## Finding the biaxial strain in the (0001) plane that gives Ge2As2Te4S (R3m) its target minimum direct gap

We want the biaxial strain in the (0001) plane at which the minimum direct gap of Ge2As2Te4S (R3m) comes to 0.565 eV, give or take 0.007 eV. Calculations with SCAN in VASP should tell us. The crystal structures had been relaxed beforehand with rev-vdW-DF2. Keep in mind that the calculations can only be done at -1, 0, +1 and +2 %.

The first run, at 0 %, gives 0.518 eV. Since the result is too low and a single run gives no direction, we add a run at +2 %, which gives 0.426 eV.

From the last two runs, a linear estimate lands at about −1.0 %. The closest setting we can use is −1 %. Result: 0.562 eV. Close enough to the target of 0.565 eV, so we are done after three runs.